In this exercise we look for the biaxial strain in the (001) plane at which Si3GeO8 (C2) has a density of 2.648 g/cm³, within 0.010 g/cm³. The calculations are done with PBEsol in GPAW. Runs are available only at -2, -1, 0, +1 and +2 %, and no intermediate settings may be used.

A first calculation at 0 % yields 2.711 g/cm³. So far the value is too high. Since stretching a crystal usually lowers its density, the next setting should lie on the side that corrects this, and we therefore try +2 %, which gives 2.601 g/cm³. A linear estimate from the last two points puts the target at roughly +1.1 %, so the next run is at +1 %, the nearest setting we can use. It yields 2.655 g/cm³. The result lies within the tolerance, and the search for 2.648 g/cm³ is complete after three runs.